Using LDA in VASP 6.6.1, we look for the strain along [001] under uniaxial stress at which the minimum direct gap of Nb2O5 (C2/m) equals 2.683 eV to within 0.020 eV. Only the settings -1.2, 0, +1.2 and +2.4 % can be computed, and the search is restricted to these values.

A first run at 0 % yields 2.600 eV.

The value is below the target. With only one point we cannot tell the direction, so we try +2.4 % next and get 2.738 eV.

From the last two runs, a linear estimate gives about +1.4 %. At +1.2 %, the nearest available setting, the result is 2.690 eV.

The result lies within the tolerance, which completes the search after three runs.